### Finding the pressure that gives Ti2InC (P6_3/mmc) a desired minimum optical phonon frequency

Suppose we need the minimum optical phonon frequency of Ti2InC (P6_3/mmc) to be 70.5 cm⁻¹, within 0.5 cm⁻¹. Calculations with PBEsol in the unnamed code tell us which pressure achieves this. Calculations are available only at the following settings: 0, 3, 6, 9 and 12 GPa.

At 0 GPa, the first run gives 67.5 cm⁻¹. The opening run was placed at the edge of the range of settings. Its result fell short of the target, which leaves only the settings on one side to explore. Moving to 3 GPa gives 70.2 cm⁻¹. This is within the tolerance, so the search ends here after two runs.